Target: a mean nearest-neighbour distance of 2.131 Å for HfTi3N4 (P4/mmm), within 0.002 Å, reached by adjusting the biaxial strain in the (100) plane. Method: MACE-MPA-0, in MACE. The possible settings for a run are limited to -1.5, 0, +1.5 and +3 %, so the answer has to be found among these values.

We begin at 0 %, which yields 2.103 Å. The present result is too low, and stretching a crystal usually moves its atoms apart. This points to +1.5 % as the next setting. There the value comes out at 2.121 Å. Assuming a straight-line dependence through the last two runs, the target would be met at about +2.3 %. At +3 %, the nearest available setting, the result is 2.132 Å. The result lies close enough to the target of 2.131 Å, and the search stops after three runs.